A survey of crystals that contain arsenic in search of a wanted minimum direct gap

Which of 14 crystals that contain arsenic has a minimum direct gap of 1.58 eV, within 0.07 eV? We answer this by calculating candidates one by one with r2SCAN in VASP 6.6.1. The crystal structures had been relaxed beforehand with PBEsol.

The mean atomic mass of each candidate is already known and is listed below.

```
candidate       structure  mean atomic mass (u)
Al2Ga2SbAs3          Amm2                 67.49
AlAs             wurtzite                 50.95
Ga4SbAs2P            Pmm2                 72.68
AlBAs2                R3m                 46.91
AlIn4As5            I-4m2                 86.09
Al2BAs3             I-4m2                 48.26
GaIn2As3            I-4m2                 87.35
Ga5As3P2              R3m                 63.53
In3AsP2                Cc                 80.22
AlAsO4            P-42_1m                 27.65
Al3In2Sb2As3           Cm                 77.89
Al5In3Sb4As2P2         Cm                 73.64
Ga3B3AsN5              Cm                 32.21
Ga2AsP              P-4m2                 61.34
```

Earlier results help here. Among crystals that contain arsenic, those whose mean atomic mass is higher mostly have a minimum direct gap that is smaller, and this guides the choice. We begin with Al5In3Sb4As2P2, which gives 0.88 eV. That falls short, so a crystal with a lower mean atomic mass is next. For AlAs, with a mean atomic mass of 50.95 u, we find 2.27 eV. Joining the two most recent results by a straight line, the target should lie at a mean atomic mass of roughly 62.21 u. We therefore try Ga2AsP (61.34 u) and obtain 1.61 eV. The result agrees with 1.58 eV within the tolerance, so this is the crystal that was sought.